Exercise: at which share of Ga replaced by Al does the formation energy of Ga4Sb3P (P-43m) reach −0.3254 eV/atom, within 0.0050 eV/atom? We answer this with r2SCAN calculations in the unnamed plane-wave code. Consider only 0, 25, 50, 75 and 100 %, since runs at any other setting are not possible here.

A first calculation at 75 % gives −0.3147 eV/atom. The result exceeds the target. With only one run the direction is unknown, so we calculate at 50 % as well and obtain −0.2927 eV/atom. Wrong direction. We try 100 % instead, which gives −0.3382 eV/atom. The search ends without a setting that meets the target −0.3254 eV/atom. The results for the neighbouring settings 75 % and 100 % bracket it, yet both lie outside the tolerance. Setting 75 % comes closest, with −0.3147 eV/atom. By linear interpolation, the target would be reached at about 86 %.